Which of 9 films that contain vanadium has a surface energy of 1.35 J/m², within 0.07 J/m²? To answer this, we calculate the surface energy of one candidate after another with r2SCAN+D3(BJ)-ATM in the unnamed code. The table below lists the mean nearest-neighbour distance of the candidates, as obtained in earlier calculations.

| candidate | crystal structure | film | mean nearest-neighbour distance (Å) |
|---|---|---|---|
| NbVO5(010) | Cm | 5.5 Å | 1.7326 |
| V5S4(101) | I4/m | 11.8 Å | 2.3089 |
| VO2(110) | P4_2/mnm | 9.6 Å | 1.8449 |
| BiVO4(100) | I4_1/amd | 7.3 Å | 1.7865 |
| VB2(10-11) | P6/mmm | 15.6 Å | 1.8852 |
| ScVO4(001) | I4_1/a | 5.3 Å | 1.7712 |
| Mg4VO5(001) | I4/m | 6.4 Å | 2.0836 |
| V8Au(101) | I4/mmm | 11.6 Å | 2.4556 |
| VGe2(11-20) | P6_222 | 8.7 Å | 2.5240 |

The choice is guided by a tendency seen in earlier results for films that contain vanadium: a larger mean nearest-neighbour distance mostly goes with a higher surface energy. The search starts at VO2(110), whose calculated surface energy is 0.74 J/m². This is too low, so a crystal with a larger mean nearest-neighbour distance is taken next: Mg4VO5(001), with a mean nearest-neighbour distance of 2.0836 Å. It gives 1.34 J/m². This meets the requirement, and the search is complete after two runs.